**Finding the strain along the line at right angles to a shortest lattice vector under uniaxial stress that gives WMoSe4 (single layer) a chosen band gap**

Task: find the strain along the line at right angles to a shortest lattice vector under uniaxial stress at which WMoSe4 (single layer) has a band gap of 1.903 eV, give or take 0.006 eV. Each run uses HSEsol in VASP 6.6.1. The structures were relaxed beforehand with PBE. Bear in mind that the runs are limited to 0, +0.75, +1.5 and +2.25 %.

To begin, we take +0.75 %. This yields 1.955 eV.

The value is above the target. To find out which way to move, we add a run at 0 %. This gives 1.990 eV.

The value moved away from the target. So we go the other way, to +1.5 %. This gives 1.922 eV.

Fit a straight line to the last two points. It meets the target at about +1.92 %. So the next run is at +2.25 %, the nearest setting, and gives 1.891 eV.

Here no setting is good enough. The target, 1.903 eV, lies between the results for +1.5 % and +2.25 %, which are neighbours. Both are outside the tolerance. Of the two, +2.25 % comes closest with 1.891 eV. Interpolating linearly, the target would be reached at about +1.96 %.